Here the band gap of ZnO (wurtzite) should come out at 2.617 eV, within 0.006 eV. The unknown is the pressure. We search for it with HSE06@PBE runs in GPAW. The calculations used structures already relaxed with a different method, PBEsol. The available settings are 0, 2, 4, 6 and 8 GPa. No others can be run.

At 0 GPa, the starting point, the value is 2.578 eV. Starting at an extreme setting gave a value that was too low. Only one direction is now open. The next run uses 2 GPa and returns 2.613 eV. That is close enough to 2.617 eV. The search stops after two runs.